Which of 12 crystals that contain tin reaches a band gap of 2.21 eV within 0.06 eV? We answer this by calculating each candidate in turn with PBE0 in VASP 6.6.1. A relaxation with rVV10 precedes these calculations and fixes the structures. For every candidate, we know the mean atomic mass in advance, as the table shows.

```
candidate    structure  mean atomic mass (u)
Ge4Sn4Te9S3         P1                 100.5
MgGe2SnO4         Amm2                  44.0
MgSn3O4           Amm2                  55.6
GeSnBi4Te8        C2/m                 146.3
SnS               Pnma                  75.4
GeSnTe3         P2_1/c                 114.8
Ge2Sn2TeS5        P2_1                  67.1
GeSnS3          P2_1/c                  57.5
Ge2Sn2Te3S3       P2_1                  86.2
GeSnC2           P-6m2                  53.8
MgGeSn2O4           Pm                  49.8
GeSnBi4S8         C2/m                  91.7
```

The choice follows a trend in earlier results for crystals that contain tin: a higher mean atomic mass usually comes with a smaller band gap.

MgGe2SnO4 comes first and gives 2.81 eV. Since the value lies above the target, we choose a higher mean atomic mass and calculate SnS (75.4 u), which gives 2.22 eV. With this result the search finds its crystal and stops after two runs.